# Which of the crystals of space group P3m1 has the wanted maximum zone-centre phonon frequency without LO shift

Target maximum zone-centre phonon frequency without LO shift: 377 cm⁻¹, within 20 cm⁻¹. Candidates: 13 crystals of space group P3m1. Calculated one by one, r2SCAN, the unnamed code. Known from earlier runs: the bulk modulus of each candidate. See the table.

```
candidate   bulk modulus (GPa)
Al3SbAs2                 67.10
AlGa5SbP5                79.67
Ga3InSb4                 48.07
Zr2MoC2N                259.86
Ge11Sn                   66.24
TaVC                    249.88
Al5GaAs3N3              108.36
GaIn5SbAs5               55.24
Al3PN2                  138.28
ZnCd5Se3S3               57.51
MgZnHgTe3                41.58
AlCuPt2                 196.91
Ge5Sn7                   50.80
```

Earlier results on crystals of space group P3m1: bulk modulus and maximum zone-centre phonon frequency without LO shift mostly rise together. A higher bulk modulus usually means a higher maximum zone-centre phonon frequency without LO shift. This guides which candidate to try.

1. First candidate: TaVC. Maximum zone-centre phonon frequency without LO shift: 652 cm⁻¹.
2. The value is too high. With a lower bulk modulus of 138.28 GPa, Al3PN2 is next and gives 732 cm⁻¹.
3. Wrong direction with Al3PN2, despite its bulk modulus. Keep searching. Over target, so lower bulk modulus next. Candidate MgZnHgTe3, bulk modulus 41.58 GPa. Result: 261 cm⁻¹.
4. From the last two results, a straight line points to a bulk modulus of about 65.40 GPa. Ran Ge11Sn (66.24 GPa): 287 cm⁻¹.
5. Under target, so higher bulk modulus next. Candidate AlGa5SbP5, bulk modulus 79.67 GPa. Result: 447 cm⁻¹.
6. Linear estimate for bulk modulus: 73.79 GPa. Al3SbAs2 is closest among those left, with 67.10 GPa. Value 374 cm⁻¹.

This is the crystal we were looking for. The search ends.